Finding the pressure at which BaSrO2 (P4/mmm) reaches a target mean nearest-neighbour distance

We want the pressure at which BaSrO2 (P4/mmm) has a mean nearest-neighbour distance of 2.6583 Å, give or take 0.0060 Å. To find it we run PBEsol calculations with VASP 6.6.1. Now, runs can be done at 0, 3, 6 and 12 GPa, but not at any other setting.

The first run is at 0 GPa, and it comes out at 2.6770 Å.

The value so far is too high, and since pressure usually brings the atoms closer together, the next setting to try is 3 GPa, which gives 2.6477 Å.

Here the search ends without a setting that works. The target of 2.6583 Å lies between the results for 0 GPa and 3 GPa, which are neighbours among the available settings, but neither result is within the tolerance. The closer of the two is 3 GPa, with 2.6477 Å, and a straight line between the two results would reach the target at about 1.9 GPa.